### Crystals with the zinc-blende structure with a chosen lattice parameter a

Which of these 13 crystals with the zinc-blende structure has a lattice parameter a of 5.6842 Å, within 0.0700 Å? The lattice parameter a is calculated with CHGNet 0.3.0 in the chgnet package, one candidate at a time.

For every candidate, the mean atomic mass is known in advance. Here it is:

```json
[
  {"candidate": "BeTe", "mean atomic mass (u)": 68.3},
  {"candidate": "MgTe", "mean atomic mass (u)": 76.0},
  {"candidate": "BeO", "mean atomic mass (u)": 12.5},
  {"candidate": "InAs", "mean atomic mass (u)": 94.9},
  {"candidate": "ZnSe", "mean atomic mass (u)": 72.2},
  {"candidate": "InSb", "mean atomic mass (u)": 118.3},
  {"candidate": "InN", "mean atomic mass (u)": 64.4},
  {"candidate": "GeSn", "mean atomic mass (u)": 95.7},
  {"candidate": "BSb", "mean atomic mass (u)": 66.3},
  {"candidate": "TiC", "mean atomic mass (u)": 29.9},
  {"candidate": "InP", "mean atomic mass (u)": 72.9},
  {"candidate": "GePb", "mean atomic mass (u)": 139.9},
  {"candidate": "TlAs", "mean atomic mass (u)": 139.7}
]
```

Among crystals with the zinc-blende structure, a higher mean atomic mass has mostly gone with a larger lattice parameter a in earlier results. That is a useful guide for picking the next candidate.

The first candidate is TlAs, and its lattice parameter a comes out as 6.3218 Å. That is above the target. Next comes InSb, with a lower mean atomic mass of 118.3 u, and it gives 6.6435 Å. With InSb, the result went the wrong way. The mean atomic mass alone does not decide the outcome, and the search carries on. Since the result is above the target, a crystal with a lower mean atomic mass comes next. InP, at 72.9 u, gives 5.9576 Å. The last two results, joined by a straight line, suggest a mean atomic mass of about 54.8 u. Next is therefore InN, at 64.4 u, the nearest remaining candidate, giving 5.0510 Å. A linear estimate based on the last two results gives a mean atomic mass of about 70.3 u. Since ZnSe is nearest among those left, at 72.2 u, it is calculated next and gives 5.7426 Å. The result falls within the tolerance, so this crystal is the answer and no more candidates need checking.